We screen 14 crystals of space group C2/m for a bulk modulus of 212.2 GPa, within 7.0 GPa, calculating one candidate after another with SevenNet-0 in SevenNet 0.13.0. The volume per atom of each candidate is known from earlier calculations:

| candidate | volume per atom (Å³) |
|---|---|
| Sr4TaRhO8 | 14.7 |
| NaLi3H8Cl4O4 | 12.3 |
| ScFeAu2O4 | 13.6 |
| Sr2SiN2Cl2 | 23.1 |
| Li4HgGeO4 | 11.3 |
| LaYCu2O4 | 17.0 |
| LuFeAg2O4 | 14.4 |
| LiCuAgSe2 | 22.2 |
| YSc2Al2N5 | 11.2 |
| Hf4CN3 | 11.9 |
| HfZn3AlGa2 | 18.3 |
| GdGa3O6 | 12.9 |
| Ca2LuRuO6 | 12.9 |
| Hf2SiGeO8 | 10.7 |

In crystals of space group C2/m, earlier results link a larger volume per atom mostly to a lower bulk modulus. This trend guides which candidate comes next. The search begins with LiCuAgSe2, at 44.9 GPa. The result is too low. Next is Ca2LuRuO6, whose volume per atom is smaller (12.9 Å³), giving 145.3 GPa. The value is below the target. A candidate with a smaller volume per atom, Hf2SiGeO8 at 10.7 Å³, gives 226.5 GPa. A straight line through the last two results puts the target at a volume per atom of about 11.1 Å³. Of those left, YSc2Al2N5 comes nearest (11.2 Å³) and gives 207.3 GPa. With the target of 212.2 GPa met within tolerance, this crystal ends the search. In total, four runs were made.